**A worked example: screening crystals of space group P4/mmm by transverse speed of sound**

Which of these 13 crystals of space group P4/mmm has a transverse speed of sound of 1.04 km/s, to within 0.09 km/s? To find out, we calculate the transverse speed of sound for one candidate at a time, using CHGNet 0.3.0 in the chgnet package.

We already know the mean atomic mass of every candidate. It is shown in the table below.

```
candidate  mean atomic mass (u)
Ba2VBiO6                     63
Sr2HfMnO6                    50
CuAu                        130
CdCuO2                       52
Ba2TaFeO6                    61
La2ScAlO6                    45
CaCoCO2                      29
TaAu                        189
Sr2NbSnO6                    48
AuPt                        196
La2ScFeO6                    47
SrCoCO2                      38
BaCoCO2                      48
```

Among crystals of space group P4/mmm, a higher mean atomic mass mostly goes together with a lower transverse speed of sound, as earlier results show. This gives us a useful hint for choosing the next candidate.

First we take SrCoCO2, for which the transverse speed of sound is 3.15 km/s. To bring the value down, a crystal with a higher mean atomic mass is needed. TaAu, with a mean atomic mass of 189 u, gives 1.12 km/s. This lies close enough to 1.04 km/s, so the search ends with this crystal after two runs.